A search of crystals that contain niobium for a specified elastic constant C11

Among 13 crystals that contain niobium, one is sought whose elastic constant C11 equals 162.57 GPa within 3.00 GPa. The candidates are calculated one after the other with PBE+D3(BJ) in VASP.

Earlier calculations give the following values of formation energy for the candidates.

```
candidate  structure  formation energy (eV/atom)
NbSeS            R3m                     -1.0141
Nb2SeS3         P3m1                     -1.0936
NbS2       CdI2 type                     -1.1423
TaNbW2Se8      P-6m2                     -0.6791
NbWSe2S2        P3m1                     -0.8643
NbS2        P6_3/mmc                     -1.1746
NbTeSe        P6_3mc                     -0.6309
NbWTeSe3        P3m1                     -0.5565
Nb2TeS3         P3m1                     -0.9666
NbSeS         P6_3mc                     -1.0052
NbS2             R3m                     -1.1655
NbTeSe         P-3m1                     -0.6274
NbSbN2Cl2        R3m                     -0.6464
```

The choice is guided by earlier results for crystals that contain niobium: where the formation energy is higher, the elastic constant C11 mostly takes a smaller value.

The first crystal calculated is Nb2TeS3, with a result of 139.12 GPa. The value is too low. Taking NbS2 (R3m) next, whose formation energy is -1.1655 eV/atom and thus lower, gives 184.90 GPa. The last two results suggest, by a linear estimate, a formation energy of about -1.0685 eV/atom. Nb2SeS3 is closest among those left, at -1.0936 eV/atom. It yields 171.14 GPa. The last two results, joined by a straight line, point to a formation energy of about -1.0488 eV/atom. The nearest candidate left is NbSeS (R3m) (-1.0141 eV/atom), which gives 170.01 GPa. Since the value is too high, a candidate with a higher formation energy is chosen, namely NbSeS (P6_3mc) (-1.0052 eV/atom). The calculation gives 163.56 GPa. This crystal is therefore the one sought, and the search ends.